**Selection among crystals of space group Pm that contain nitrogen by band gap**

The task is to find, among 11 crystals of space group Pm that contain nitrogen, one with a band gap within 0.09 eV of 0.83 eV. Each candidate requires a separate PBE calculation in the unnamed plane-wave code.

The volume per atom of each candidate is known from earlier calculations and is listed below.

```
candidate,volume per atom (Å³)
YAlGa2N4,13.001
ZrTa2CN2,12.419
AlGa2As2N,18.799
AlGaIn2N4,13.432
SiGe5N8,12.357
Ga2In2As3N,22.818
Si2GeN4,11.302
Ta2NbCN2,11.791
AlGaPN,15.733
HfGeSn4N8,16.393
GaIn2BN4,12.360
```

Earlier results for crystals of space group Pm that contain nitrogen show that those with a larger volume per atom mostly have a smaller band gap. This guides the choice of the next candidate. The first candidate is SiGe5N8, with a band gap of 2.23 eV. Since the value lies above the target, HfGeSn4N8 is chosen for its larger volume per atom of 16.393 Å³. It yields 0.41 eV. A straight line through the last two results puts the target at a volume per atom of about 15.462 Å³. Of the crystals left, AlGaPN comes nearest, with 15.733 Å³, and gives 0.00 eV. The result for AlGaPN does not follow the rule of thumb and moves away from the target. The volume per atom alone does not govern the outcome. The search continues. Since the value lies below the target, YAlGa2N4 is chosen for its smaller volume per atom of 13.001 Å³. It yields 1.64 eV. A linear estimate gives about 14.350 Å³ for the volume per atom required. Among the candidates not yet calculated, AlGaIn2N4 is closest at 13.432 Å³. Its result is 0.81 eV. This is the crystal sought. The search is complete after five runs.